Which share of Si replaced by Ge puts the volume per atom of Si5C7 (Cm) at 11.53 Å³, within 0.09 Å³? Calculations with r2SCAN in the unnamed plane-wave code settle it. Runs are only available at 0, 40, 60, 80 and 100 %.

I started at 40 % and got 11.33 Å³. Too low. With one point the direction is unclear, so a second run at 80 % gives 11.94 Å³. A straight line through the last two runs reaches the target at about 53 %. The nearest available setting is 60 %, which gives 11.58 Å³. Close enough to 11.53 Å³, so that ends the search after three runs.